# The mean nearest-neighbour distance of crystals of space group P3m1 and the search for a match

We want a crystal with a mean nearest-neighbour distance of 2.6441 Å, to within 0.0080 Å, from a list of 11 crystals of space group P3m1. The calculations, with PBE+D3(BJ) in VASP, go one candidate at a time. The mean atomic mass needs no new calculation, since it is known for every candidate. Here it is.

| candidate | mean atomic mass (u) |
|---|---|
| Re2TeS3 | 99 |
| NbWTe2S2 | 99 |
| Ga3InTeSeS2 | 74 |
| HfSnSe2S2 | 87 |
| WMo2S6 | 63 |
| HfTeS | 113 |
| ZrW3Se7S | 102 |
| Mo2Sn2SeS7 | 61 |
| ZnHgNCl | 79 |
| TiWTeSe3 | 99 |
| TiMoSeS3 | 53 |

Among crystals of space group P3m1, a higher mean atomic mass has mostly gone together with a larger mean nearest-neighbour distance in earlier results, and the search makes use of this.

The calculation for ZrW3Se7S, the first candidate, gives 2.5530 Å. The result is below the target. Turning to a crystal with a higher mean atomic mass, we pick HfTeS (113 u) and get 2.6468 Å. This result is within the tolerance, and so this crystal is the answer to the search.